The target here is a volume per atom of 14.61 Å³ for NiPtGe2 (Pm), accepted within 0.03 Å³. Runs at different values of the biaxial strain in the (100) plane are calculated with r2SCAN in VASP 6.6.1 until one meets it. The set of settings for which runs can be carried out is fixed to -2.4, -1.2, 0, +1.2 and +2.4 %.

Starting at −1.2 %, the calculation returns 14.76 Å³. The current result is too high. Since stretching a crystal usually gives it more volume, the next setting is chosen on the side that corrects this, which is −2.4 %. It gives 14.62 Å³. The search is complete after two runs, because this value is within the tolerance.